The goal is a product of resistivity and mean free path of 33.6 ×10⁻¹⁶ Ω m² for Ba2N (R-3m), within 0.5 ×10⁻¹⁶ Ω m², by adjusting the biaxial strain in the (0001) plane. The runs below were done with r2SCAN in the unnamed code. Runs can be set up at -2.4, -1.2, 0, +1.2 and +2.4 %, but not at any setting other than these.

The first calculation is at 0 % and yields 37.6 ×10⁻¹⁶ Ω m². The value is above the target. With only one point the direction is unknown, so I tried +2.4 % next, which gives 43.6 ×10⁻¹⁶ Ω m².

Fitting a straight line to the last two runs gives roughly -1.6 %. Taking the nearest available setting, -1.2 %, the result is 35.6 ×10⁻¹⁶ Ω m². A straight line through the last two runs reaches the target at about -2.1 %. The nearest available setting is -2.4 %, which gives 33.4 ×10⁻¹⁶ Ω m². This result is close enough to 33.6 ×10⁻¹⁶ Ω m², and the search ends after four runs.

Here are all the runs described above, in the order they were made:

| strain (%) | resistivity × mean free path (×10⁻¹⁶ Ω m²) |
|---|---|
| 0 | 37.6 |
| 2.4 | 43.6 |
| -1.2 | 35.6 |
| -2.4 | 33.4 |